### Finding the biaxial strain in the (0001) plane that gives HfSnSe2S2 (P3m1) a target mean nearest-neighbour distance

Which biaxial strain in the (0001) plane brings the mean nearest-neighbour distance of HfSnSe2S2 (P3m1) to 2.583 Å, give or take 0.002 Å? The answer comes from PBE+D3(BJ) calculations in GPAW 26.7.0. At present, the runs are limited to -4.5, -3, -1.5 and 0 %.

Starting at 0 % gives a value of 2.609 Å. It is known that stretching a crystal usually moves its atoms apart. With the current value too high, the next setting is -3 %, and it gives 2.582 Å. Since this lies within the tolerance of the target, no further runs are needed. Interpolated between the runs, -2.89 % is roughly where exactly 2.583 Å would be reached.